### Finding the share of In replaced by Ga that gives In5Sb3P2 (Imm2) a target lattice parameter a

I look for the share of In replaced by Ga that gives In5Sb3P2 (Imm2) a lattice parameter a of 4.1555 Å, within 0.0090 Å. Method: PBEsol, run in VASP 6.6.1. I can only run the calculation at 0, 20, 60, 80 and 100 %.

At 0 % the result is 4.4328 Å. Since the first run sat at an extreme setting and gave too high a value, only one direction is left to search. The next run used 60 %. It gave 4.2709 Å. Right way, too small a step. I try 100 %, which gives 4.1381 Å. The target lies between the results at 60 % and 100 %, so I try 80 %. It gives 4.1824 Å. No setting meets the tolerance. The target lies between the results of 80 % and 100 %, but neither is close enough. The closer one is 100 %, with 4.1381 Å. A straight line between the two results reaches 4.1555 Å at about 92 %.

I collect all runs in the table below, earliest first.

```
share replaced (%)   a (Å)
0                   4.4328
60                  4.2709
100                 4.1381
80                  4.1824
```